Which of 9 crystals that contain zirconium has a band gap of 1.357 eV, within 0.100 eV? We calculate the band gap for one candidate at a time with PBE in VASP 6.6.1.

Below is the mean nearest-neighbour distance for each candidate. These values come from earlier calculations.

```
candidate	mean nearest-neighbour distance (Å)
Zr2WMoN4 (P-6m2)	2.116
ZrHfO4 (P-42_1m)	2.098
ZrNi (Cmcm)	2.654
ZrVN (P4/nmm)	2.114
ZrTiO4 (P4/mmm)	2.142
CaZrIn2O6 (R32)	2.082
PbZrO3 (Amm2)	2.113
ZrS (P4/nmm)	2.620
LiZrCuS3 (Cmcm)	2.411
```

The choice follows a trend seen in earlier results for crystals that contain zirconium. When the mean nearest-neighbour distance is larger, the band gap is mostly smaller. Candidate 1 is CaZrIn2O6, with a result of 2.542 eV. The result is above the target. Next is ZrTiO4, whose mean nearest-neighbour distance is larger, at 2.142 Å. It gives 1.346 eV. The search is complete. This is the crystal it was looking for.